We looked among 15 crystals that contain niobium for one whose formation energy came to -0.67 eV/atom, within 0.10 eV/atom, calculating one candidate after another with LDA in SIESTA.

For each candidate, the mean atomic mass was known beforehand:

| candidate | mean atomic mass (u) |
|---|---|
| NbAlSiC (P-3m1) | 40.00 |
| NbSeS (P-6m2) | 67.98 |
| ZrNb2Pb3O9 (Pm) | 69.51 |
| Nb2AgRu3 (R-3m) | 99.48 |
| NbSi2 (P6_422) | 49.69 |
| Nb2O5 (Cmmm) | 37.97 |
| Ta3NbC4 (C2/m) | 85.47 |
| TiNbO4 (I4_1/a) | 34.13 |
| Zr5NbN6 (C2/m) | 52.76 |
| NbHN (Pmn2_1) | 35.97 |
| NbW3Se4S4 (Pm) | 90.71 |
| TaNbC2 (P-6m2) | 74.47 |
| ZrNbO4 (P2_1) | 41.35 |
| NaNbO3 (P4/mbm) | 32.78 |
| NbP (I4_1md) | 61.94 |

The choice of candidates drew on a pattern seen earlier in crystals that contain niobium: where the mean atomic mass was higher, the formation energy was mostly higher as well.

The search began with Nb2O5, which gave -3.10 eV/atom.

Too low, and the search moved to a higher mean atomic mass, choosing Ta3NbC4 (85.47 u), which gave -0.72 eV/atom.

The match was close enough to -0.67 eV/atom, and the search among the crystals ended with this one.